## Screening crystals of space group C2/m that contain oxygen by volume per atom

Goal: find, among 12 crystals of space group C2/m that contain oxygen, a crystal whose volume per atom is within 0.20 Å³ of 12.87 Å³. The volume per atom of each candidate is calculated separately with r2SCAN in VASP 6.6.1. The mean atomic mass of each candidate is already known and listed below.

```
candidate   mean atomic mass (u)
LiCu7O4                     43.0
Ca6Si2SO                    34.5
Cu7AgO4                     51.4
HfMoN2O2                    55.7
TiO                         31.9
Zr3Si2O10                   32.7
LiGaSiO4                    24.1
Al3WMo2O12                  36.0
La2LuAlO6                   57.6
ScTaO4                      48.3
MgVO2                       26.8
NaTi2BiO6                   42.4
```

Earlier results for crystals of space group C2/m that contain oxygen show that those with a higher mean atomic mass mostly have a larger volume per atom. This guides the choice of candidates.

First, Zr3Si2O10 is calculated. Its volume per atom is 11.71 Å³.

To bring the value up, Al3WMo2O12 is chosen for its higher mean atomic mass of 36.0 u. It yields 10.00 Å³.

Contrary to the rule of thumb, Al3WMo2O12 lies further from the target than the previous candidate. The mean atomic mass evidently does not decide the outcome alone, and the search goes on. Since the value is below the target, the next candidate has a higher mean atomic mass: LiCu7O4 at 43.0 u, giving 12.72 Å³.

This is the crystal the search was looking for.